# Searching crystals of space group C2/m for a target density of states near the Fermi level

Which of 14 crystals of space group C2/m has a density of states near the Fermi level of 0.614 states/eV per atom, within 0.010 states/eV per atom? To find out, I calculated the density of states near the Fermi level with LDA in GPAW for one candidate after another. All structures come from an earlier relaxation with rev-vdW-DF2, and I used them as they were. The table below gives the known mean atomic mass of every candidate.

```
candidate    mean atomic mass (u)
CrPTe3                      93.15
SiSeI2                      90.21
Ba2Ge2Se3S3                 75.30
Ge2Sn2Se3S3                 71.58
MoSn2Se6                    89.69
CoAuSn4                    121.79
CoAuAs4                     92.60
CoPS3                       37.22
CoAuSb4                    123.82
Zn2TeSe                     84.33
CoAuBi4                    181.97
CrPSe3                      63.98
SiSeBr2                     66.72
MnPTe3                      93.74
```

For crystals of space group C2/m, the earlier data suggest a pattern: the mean atomic mass and the density of states near the Fermi level mostly rise together. So when I needed a higher density of states near the Fermi level, I looked at candidates with a higher mean atomic mass.

I started with SiSeI2, whose density of states near the Fermi level came out as 0.427 states/eV per atom.

The result was below the target, so the next run was CoAuSb4, with its higher mean atomic mass of 123.82 u. It gave 0.588 states/eV per atom.

Since the result was too low, the next candidate needed a higher mean atomic mass. I chose CoAuBi4, with 181.97 u, and got 0.621 states/eV per atom.

The value is close enough to 0.614 states/eV per atom, so this crystal is the one I wanted, found after three runs.